The goal is the strain along [0001] under uniaxial stress at which Zn4TeSeS2 (P3m1) has a mean nearest-neighbour distance of 2.3730 Å, to within 0.0010 Å. Each run uses PBEsol in GPAW. The choice of setting is limited to -2, -1, 0, +1 and +2 %.

Start at 0 %. This gives 2.3783 Å. The value so far is too high. Since stretching a crystal usually moves its atoms apart, the next setting is -2 %. It gives 2.3681 Å. By a linear estimate, the target lies at about -1.0 %. The closest available setting is -1 %, and it gives 2.3730 Å. Close enough to the target of 2.3730 Å. The search ends after three runs.